# Matching a required shear modulus among crystals of space group R-3c

Which of 13 crystals of space group R-3c has a shear modulus of 72.20 GPa, within 5.00 GPa? The shear modulus is calculated with r2SCAN in the unnamed code for one candidate at a time. The formation energy of every candidate is known from previous calculations and is collected in the following table.

```
candidate  formation energy (eV/atom)
ScGaO3                        -2.8362
Ni2CuSn3                      -0.1370
Sc2O3                         -3.8353
TaAgO3                        -2.2348
GaBO3                         -2.3436
Ga2S3                         -0.6555
Ga2O3                         -2.0698
Al2O3                         -3.3107
In2O3                         -1.8301
Y2O3                          -3.8375
AlInO3                        -2.4823
AlBO3                         -2.9577
In2S3                         -0.7680
```

Earlier results for crystals of space group R-3c show that those with a higher formation energy mostly have a lower shear modulus. This relation guides the choice among the candidates. The search starts with AlBO3, which gives 153.12 GPa. Since the value is too high, Ga2S3 is chosen next for its higher formation energy of -0.6555 eV/atom. It yields 32.88 GPa. A linear estimate from the last two results places the target near a formation energy of -1.4083 eV/atom. The closest remaining candidate is In2O3, at -1.8301 eV/atom, which yields 68.57 GPa. It is thus the crystal that was looked for.